The in-plane stress of HfO2 (P4_2/nmc) depends on the biaxial strain in the (001) plane. Which biaxial strain in the (001) plane gives -6.1 GPa, within 1.0 GPa? PBE calculations in Quantum ESPRESSO 7.5 are used to find out. Runs are available only at -2, -1, +1 and +2 %.

At +1 %, the first run gives 5.5 GPa. The value so far is too high. Since more stretching needs more tensile stress, the next setting is -2 %. It gives -12.0 GPa. A linear estimate from the last two runs puts the target at about -1.0 %. The next run is at -1 %, the nearest setting. Result: -5.8 GPa. This is within the tolerance. The search ends.